# Finding the biaxial strain in the (001) plane that gives AlNi (CsCl type) a chosen minimum optical phonon frequency

The aim is to find the biaxial strain in the (001) plane at which AlNi (CsCl type) has a minimum optical phonon frequency of 315.5 cm⁻¹, within 0.5 cm⁻¹. The runs use EAM in LAMMPS. The possible settings are -1.5, -0.75, +0.75 and +1.5 %. Values between them were not calculated.

The first run, at -1.5 %, gives 325.3 cm⁻¹.

A result that is too high at an extreme setting leaves settings on one side only. The search therefore continued with +0.75 %. This run gave 319.5 cm⁻¹.

A linear estimate from the last two runs puts the target near +2.30 %. The closest setting is +1.5 %, which gives 315.7 cm⁻¹.

This is within the tolerance, and the search ended.